Which pressure brings the lattice parameter c of Co3PdPt2O6 (C2/m) to 6.0931 Å? We accept anything within 0.0030 Å. To find out, we run PBEsol in VASP. The catch is that runs exist for 0, 4, 8 and 16 GPa and for nothing in between.

We start at 0 GPa. The result is 6.1120 Å.

Right now we are too high. From physics, pressure usually shortens the lattice parameters. So the next run should use 4 GPa. That run gives 6.0948 Å. This is close enough to 6.0931 Å. We are done, after two runs.